The task is to find which of 15 crystals that contain antimony has a minimum direct gap of 1.0 eV, within 0.1 eV. We shall calculate the minimum direct gap with LDA in Quantum ESPRESSO 7.5, taking one candidate after another. The crystal structures used here had already been relaxed with PBE, which is a different method.

The table below lists the mean atomic mass of each candidate, which is already known.

```
candidate     structure  mean atomic mass (u)
Li4NbSbO6            C2                 28.20
ScSbO4             Cmmm                 38.45
AlSb        zinc blende                 74.37
Ta3SbO10           Amm2                 58.90
InSbTe3              Cc                123.88
B6Sb               R-3m                 26.66
Al4SbAs3          P-43m                 56.81
TaAg2SbO6           R-3                 61.44
Na2SbH2Cl            Pm                 34.20
Na4TaSbAs4         I222                 69.44
AlSb           wurtzite                 74.37
Al4SbAsP2           R3m                 45.82
Li4TaSbO6            C2                 35.54
LiSbF4             R-3m                 34.12
Al2GaSb3           Imm2                 81.49
```

Among crystals that contain antimony, a higher mean atomic mass has mostly gone with a smaller minimum direct gap in earlier results, and this helps us decide what to try next.

1. We begin with Li4TaSbO6, which gives a minimum direct gap of 3.1 eV.
2. Since the value is too high, we look for a higher mean atomic mass. AlSb (zinc blende) has 74.37 u, and its result is 1.1 eV.

This is within the tolerance, so this crystal is the one we were looking for.